From a set of 10 crystals that contain selenium, a crystal with an effective electron mass of 0.09 mₑ, within 0.01 mₑ, is to be found by successive MS-B86bl calculations with VASP. The band gap of each candidate, as known from earlier calculations, is listed in the following table.

| candidate | band gap (eV) |
|---|---|
| SrSe (CsCl type) | 1.84 |
| Zn3Te2Se (Imm2) | 1.25 |
| Ga2Cu2SeS3 (C2) | 0.80 |
| CaSe (CsCl type) | 1.26 |
| Ca3SeS2 (P-3m1) | 2.70 |
| GaCuSeS (Cc) | 0.62 |
| Ga2Cu2Se3S (C2) | 0.43 |
| Sr3SeS2 (P-3m1) | 2.82 |
| BaSe (CsCl type) | 1.67 |
| Ba3SeS2 (P-3m1) | 2.53 |

For crystals that contain selenium, it is known from earlier results that the effective electron mass is mostly larger where the band gap is larger. This relation is applied when candidates are chosen. The search begins with Ba3SeS2, for which an effective electron mass of 0.46 mₑ is calculated. The value exceeds the target, so a candidate with a smaller band gap is chosen. For GaCuSeS (0.62 eV), 0.10 mₑ is obtained. The target of 0.09 mₑ is thus met by this crystal, and no further candidates were examined.